# Control of the mean nearest-neighbour distance of Ga5InAs6 (Pmm2) by shear strain between [001] and [100]

We determine, with GFN1-xTB in tblite 0.8.0, the shear strain between [001] and [100] at which Ga5InAs6 (Pmm2) attains a mean nearest-neighbour distance of 2.464 Å to within 0.001 Å. The accessible settings are restricted to 0, +2.25, +4.5 and +6.75 %.

The run at 0 % returns 2.486 Å. An end setting was tried first, and its result exceeded the target. Settings on one side are left, so +4.5 % is run next, yielding 2.473 Å. The last two results, joined by a straight line, meet the target near +7.6 %. At +6.75 %, the closest available setting, the value is 2.464 Å. This is within tolerance, and the search ends.